**SiGe2Sn (R3m): finding the biaxial strain in the (10-10) plane that gives a chosen volume per atom**

The question here is at which biaxial strain in the (10-10) plane the volume per atom of SiGe2Sn (R3m) reaches 25.63 Å³, within 0.04 Å³. We answer it with GFN1-xTB calculations in tblite. The available settings for this search are -1, 0, +1 and +2 %, so the answer has to be taken from these alone.

At 0 %, the starting point, the result is 25.35 Å³. With the value too low, the choice of the next setting follows from the fact that stretching a crystal usually gives it more volume. Accordingly, +1 % is tried next, and it yields 25.64 Å³. The search is therefore complete after two runs.